Among 16 crystals of space group P4/mmm, we calculate the longitudinal speed of sound of one candidate at a time with PET-OMat-S in UPET, looking for one within 0.10 km/s of 5.78 km/s.

What we already know is the mean atomic mass of each crystal:

```
candidate   mean atomic mass (u)
MgCdO2                      42.2
MnAlCo2                     49.9
Mn5Mo3                      70.3
Zn2Ru4GeSn                  90.8
PdMoSi2                     64.6
V2SiN                       36.0
CsCd4P3                     84.4
Fe6PdPt                     79.6
TaCo2Rh                    100.4
Hf2NiRu                    129.2
Y2PN                        55.7
ZrHfCN                      73.9
Ba2TaRuO6                   65.3
HfTi3Nb2N6                  49.3
Ca2TiMnO6                   27.9
Fe6CoNi                     56.6
```

Past results for crystals of space group P4/mmm point the way, since a higher mean atomic mass in these crystals has mostly come with a lower longitudinal speed of sound.

V2SiN goes first, and its longitudinal speed of sound comes out at 7.37 km/s. That is too high, so the next pick has a higher mean atomic mass: PdMoSi2, at 64.6 u. It gives 5.31 km/s. On a straight line through the last two results, the target falls at a mean atomic mass of about 58.1 u. So we try Fe6CoNi, the closest one left at 56.6 u, and get 5.71 km/s. With this result, the search is over: this is the crystal we wanted, found after three runs.